The search covers 11 films with (11-20) faces. The target is an electron affinity of 5.1 eV with a tolerance of 0.1 eV, and each candidate is calculated singly with HSE06 in VASP. The atomic positions and cell shapes had been optimised with PBEsol in advance. The starting point is the band gap of each candidate, taken from earlier calculations. The table lists them.

| candidate | crystal structure | film | band gap (eV) |
|---|---|---|---|
| Ge4SnTe4S(11-20) | R3m | 6.3 Å | 0.8 |
| GaInAsP(11-20) | R3m | 4.1 Å | 2.4 |
| ScInN2(11-20) | – | 8 Å, N at the surface | 0.9 |
| KCaCO3F(11-20) | – | 8 Å, O at the surface | 5.5 |
| MgZnPI(11-20) | P3m1 | 8.5 Å | 2.5 |
| GaAlAs2(11-20) | P3m1 | 8.0 Å | 2.1 |
| Na2BiSbS4(11-20) | – | 8 Å, Sb at the surface | 2.4 |
| In2AsP(11-20) | R3m | 8.5 Å | 1.8 |
| GaBP2(11-20) | P3m1 | 5.2 Å | 0.7 |
| AlGaCu2O4(11-20) | P-3m1 | 7.3 Å | 2.4 |
| NaSnN(11-20) | P6_3mc | 10.0 Å | 1.3 |

For films with (11-20) faces, the electron affinity has mostly decreased as the band gap increased in earlier results. The choice of the next candidate follows this pattern.

The first candidate is GaInAsP(11-20). Its electron affinity comes out as 3.3 eV.

The result is below the target. Moving to a smaller band gap leads to GaBP2(11-20), whose band gap is 0.7 eV. The calculation gives 5.1 eV.

This crystal meets the target of 5.1 eV within the tolerance. Two runs were needed in total.